Which of 13 crystals that contain hafnium has a band gap of 4.287 eV, within 0.200 eV? To answer this, the band gap is calculated with LAK in VASP 6.6.1 for one candidate after another.

For each candidate, the mean nearest-neighbour distance has been calculated before. These values are collected in the table below.

```
candidate	structure	mean nearest-neighbour distance (Å)
HfAlPd2	P6_3/mmc	2.666
HfAlAu	half-Heusler	2.723
Hf5W3Si6Ge2	Pmm2	2.635
HfSiGe2	P-4m2	2.525
ZrHf2SiO8	P-42m	1.899
HfS	WC type	2.624
ZrHf2TiO8	Pmmm	2.048
ZrHfSn2O6	P4/mmm	2.246
HfGa	WC type	2.936
SrHfO3	Imma	2.174
KHf2BiO6	I-42m	2.190
ZrHfO4	R-3m	2.199
HfMo2C3	P-3m1	2.223
```

Earlier results for crystals that contain hafnium show that those with a larger mean nearest-neighbour distance mostly have a smaller band gap. This guides the choice of candidates.

A first calculation for ZrHfSn2O6 gives a band gap of 2.326 eV. This is too low, so the next candidate has a smaller mean nearest-neighbour distance: ZrHf2SiO8, whose mean nearest-neighbour distance is 1.899 Å. It gives 4.350 eV. The result lies within the tolerance, which makes this the crystal the search set out to find.